Selecting from crystals that contain phosphorus by minimum direct gap

The question is this. Which of 13 crystals that contain phosphorus has a minimum direct gap of 2.28 eV, within 0.10 eV? The minimum direct gap is calculated for one candidate at a time, with B1WC in VASP. The geometries were not relaxed with the same method. They had been relaxed with r2SCAN in advance. We already know the mean atomic mass of all candidates. It is listed below.

| candidate | mean atomic mass (u) |
|---|---|
| AlGa4In3P8 (Pm) | 56.1 |
| PNO (Cc) | 20.3 |
| Al2InSbP2 (Cm) | 58.7 |
| Sr2AuP (Heusler) | 100.8 |
| In4GeP2Te (I-42m) | 90.2 |
| Al2BAsP2 (I-4m2) | 33.6 |
| Al5GaP6 (P-4m2) | 32.5 |
| AlIn3P3N (P3m1) | 59.8 |
| GaIn3P4 (P3m1) | 67.3 |
| AlIn2AsP2 (P3m1) | 65.6 |
| Ba2AuP (Heusler) | 125.7 |
| AlIn2SbP2 (P3m1) | 73.4 |
| BP (R-3m) | 20.9 |

The choice is guided by a trend. For crystals that contain phosphorus, those with a higher mean atomic mass mostly show a smaller minimum direct gap.

1. First, BP is calculated. Its minimum direct gap is 3.39 eV.
2. The result lies above the target. We therefore turn to a crystal with a higher mean atomic mass: Al2BAsP2, at 33.6 u. Its value is 1.73 eV.
3. A straight line through the last two results puts the target at a mean atomic mass of about 29.4 u. Of the remaining candidates, Al5GaP6 comes nearest, at 32.5 u. It gives 2.33 eV.

The search is complete after three runs. This is the crystal sought.